Calculations with VASP at the r2SCAN level were used to find the pressure for which the minimum direct gap of Mg2SiSnN4 (C2) lies within 0.020 eV of 3.188 eV. I could run the calculations only at the following settings: 0, 4, 8, 12 and 16 GPa.

A first run at 0 GPa resulted in 2.813 eV. At the extreme setting used first, the result came out too low. This left settings on one side only, and the following run, at 8 GPa, gave 3.073 eV. From a straight line through the previous two runs, I estimated about 11.5 GPa. The nearest setting available was 12 GPa, where the value came out as 3.188 eV. With this value inside the tolerance, I ended the search, having made three runs.

I list the runs here in the order in which they were performed.

```
pressure (GPa)  minimum direct gap (eV)
0                                 2.813
8                                 3.073
12                                3.188
```